Target: volume per atom of AlCu (C2/m) equal to 14.26 Å³ ± 0.02 Å³, varying the biaxial strain in the (001) plane. Method: PET-OMat-S, run in UPET 0.3.1. Runs can be performed at 0, +0.75, +1.5 and +2.25 %, and at no other setting.

A first calculation at 0 % returns 13.97 Å³. It is known that stretching a crystal usually gives it more volume. With the present value too low, the next run uses +0.75 % and gives 14.11 Å³. The linear estimate based on the last two runs is +1.55 %. At +1.5 %, the nearest setting available, the result is 14.26 Å³. With this result the target of 14.26 Å³ is reached within the tolerance, and the search stops.